# Locating a crystal with a given effective hole mass among crystals of space group P3m1

In this exercise, the effective hole mass of 10 crystals of space group P3m1 is calculated one candidate at a time, using PBEsol in SIESTA 5.4.2, until one comes within 0.020 mₑ of 1.682 mₑ. For each candidate the band gap is known from earlier work, and the values are shown below.

```
candidate    band gap (eV)
ScAl4GaN6              2.7
ScAgS2                 1.3
CaZnCdSe3              1.1
Al6As5P                1.3
Ba3SrTaNbO9            3.1
MgCd3TeSe3             0.7
Mg3HgTe2S2             0.6
InBN2                  0.9
Al3As2P                1.3
GaB2As2P               0.7
```

For crystals of space group P3m1, previous calculations suggest that the band gap and the effective hole mass tend to rise together. We choose the next candidate on that basis. First, Al6As5P is calculated, giving an effective hole mass of 0.254 mₑ. Too low. A larger band gap should help, so Ba3SrTaNbO9 is next, with a band gap of 3.1 eV. It gives 1.681 mₑ. The target of 1.682 mₑ is met within the tolerance, so this is the crystal we wanted.